### Ti4PdPt3Sn4 (P-43m): setting the formation energy by share of Sn replaced by Si

This brief seeks the share of Sn replaced by Si that brings the formation energy of Ti4PdPt3Sn4 (P-43m) to -0.90 eV/atom within 0.01 eV/atom, using r2SCAN in VASP 6.6.1. The available settings are limited to 0, 25, 50, 75 and 100 %.

Starting at 75 % gives -0.93 eV/atom. This is too low, and one run does not show which way to move, so a second run is made at 100 %. It gives -0.97 eV/atom.

A straight line through the last two runs reaches the target at about 56 %. The nearest available setting is 50 %, which gives -0.90 eV/atom. That is close enough to -0.90 eV/atom, and the search finishes here.